The aim was to find the biaxial strain in the (001) plane that brings the volume per atom of Co3Ni3Pd2 (Pm) to 12.05 Å³, within 0.03 Å³. The calculations used PBE in VASP. Calculations are available only at -2, -1, 0, +1 and +2 %.

We started at 0 % and obtained 12.19 Å³.
So far the result is too high. It is known that stretching a crystal usually gives it more volume. The search therefore moves to -2 %. There the value is 11.88 Å³.
A straight line through the last two runs reaches the target at about -0.9 %. The nearest available setting is -1 %, which gave 12.04 Å³.
This lies within the tolerance of the target value. No further runs are needed.

The runs described in this section are listed below in the order of execution.

| strain (%) | volume per atom (Å³) |
|---|---|
| 0 | 12.19 |
| -2 | 11.88 |
| -1 | 12.04 |